The task is to find, among 12 films that contain silicon, one whose maximum atomic spin moment is 2.7 μB to within 0.1 μB. Each candidate is calculated separately with PBE in SIESTA 5.4.2. The structures used here come from an earlier relaxation with PBEsol.

From earlier calculations we know the density of states near the Fermi level of each candidate. These values are collected below.

```
candidate,crystal structure,film,DOS within 0.2 eV of the Fermi level (states/eV per atom)
CoRuSi2(100),P2_1,13.7 Å,0.5
CsFe2SiAs(100),I4mm,7.3 Å,0.8
FeMoSi2(001),P2_1,4.7 Å,0.9
LaMn2Si2(101),I4/mmm,7.4 Å,0.8
YMnSi(100),P4/nmm,9.7 Å,0.8
Co2Pd4Si3(010),Amm2,15.5 Å,0.6
V2Ni3Pt3Si3Ge(110),–,"7 Å, V at the surface",0.8
Fe3Si(110),Fm-3m,3.9 Å,1.1
CrFeSi2(001),P2_1,13.5 Å,0.8
FeCo3Si4(001),–,"9 Å, Fe at the surface",0.7
Mn2RuSi(110),F-43m,4.0 Å,1.1
CoNiSi2(110),Pmm2,6.5 Å,0.6
```

For films that contain silicon, earlier results show that density of states near the Fermi level and maximum atomic spin moment mostly rise together: a higher density of states near the Fermi level usually means a larger maximum atomic spin moment. The choice follows from this.

The search starts with FeCo3Si4(001), which gives 1.3 μB.

Too low. A higher density of states near the Fermi level should help, so the next candidate is FeMoSi2(001), with a density of states near the Fermi level of 0.9 states/eV per atom. It gives 1.9 μB.

Since the value is too low, we choose Fe3Si(110), whose density of states near the Fermi level is higher, at 1.1 states/eV per atom. Its result is 2.7 μB.

Its value matches the target of 2.7 μB within the tolerance, and the search stops after three runs.